Search over share of Ge replaced by Sn for a target mean nearest-neighbour distance in SiGe (Pmma)

For SiGe (Pmma), the share of Ge replaced by Sn is adjusted until the mean nearest-neighbour distance comes to 2.47 Å, within 0.01 Å. The mean nearest-neighbour distance is calculated with PBE in the unnamed code. Runs are available only at 0, 25, 50, 75 and 100 %.

At 100 %, the first run gives 2.54 Å.

The starting setting was the most extreme one available. Its value exceeded the target. Settings on the far side do not exist, so the search moved the other way. With 75 %, the value is 2.51 Å.

From a straight line through the last two runs, the target lies at about 42 %. At 50 %, the nearest setting, the result is 2.47 Å.

No further runs are needed. The tolerance is met.